Take Sc3InN4 (Pmmm). Which shear strain between [100] and [010] gives it a minimum direct gap of 0.695 eV, to within 0.007 eV? We'll find out by running PBE in VASP 6.6.1. Runs are possible at 0, +1.5, +3 and +4.5 %. That's the full list.

At 0 %, the result is 0.728 eV. That's our starting point.

The first run used the extreme setting. Its value came out too high. That leaves one direction. We try +1.5 % and get 0.691 eV.

That is close enough to 0.695 eV. The search is done after two runs.